Our task is to find, among 11 crystals that contain aluminium, a crystal whose band gap is 4.531 eV, within 0.100 eV. Each candidate is calculated in turn with r2SCAN+rVV10, using the unnamed plane-wave code.

Earlier calculations have already provided the mean nearest-neighbour distance for all candidates. They are collected in the following table.

| candidate | structure | mean nearest-neighbour distance (Å) |
|---|---|---|
| ScAlGa2O6 | P-6m2 | 1.945 |
| Al2PBrCl2 | P2/m | 2.253 |
| NbAlRh2 | P4/mmm | 2.616 |
| TaAlPb2O6 | Fm-3m | 2.098 |
| CaHfAl2O6 | R32 | 1.926 |
| AlInO3 | P6_3/mmc | 1.932 |
| LaNbAlPbO6 | P4_2/mmc | 2.087 |
| Zn2AlAgTe4 | I-42m | 2.644 |
| AlIn2Fe3Co6 | Immm | 2.466 |
| TiAl2Ir | I4/mmm | 2.660 |
| Nb3Al | Pm-3n | 2.662 |

Among crystals that contain aluminium, a larger mean nearest-neighbour distance has mostly gone together with a smaller band gap in earlier results, and this guides our choice. First we calculate TaAlPb2O6 and find 3.165 eV. Since we are below the target, we choose a crystal with a smaller mean nearest-neighbour distance. CaHfAl2O6, at 1.926 Å, gives 4.565 eV. This is the crystal we were looking for, and the search ends here after two runs.